# Which pressure puts the mean nearest-neighbour distance of TaRuN2 (P-6) where we want it

At what pressure does TaRuN2 (P-6) reach a mean nearest-neighbour distance of 2.0398 Å, to within 0.0010 Å? Calculations with PBE in CP2K can settle this. You can't pick an arbitrary value here. Runs are possible only at 0, 1.5, 3 and 6 GPa.

Starting at 6 GPa, the run gives 2.0366 Å. At this point the result is too low. The physics helps here: pressure usually brings the atoms closer together. So 1.5 GPa is the sensible next step, and it returns 2.0456 Å. From the last two results, a straight line hits the target at roughly 4.4 GPa. The nearest setting, 3 GPa, gives 2.0425 Å. Between 3 GPa and 6 GPa the result passes through 2.0398 Å, yet both land outside the tolerance. There is no setting in between to try. Of the two, 3 GPa comes closer, giving 2.0425 Å. Interpolating linearly, the target would be reached at roughly 4.4 GPa.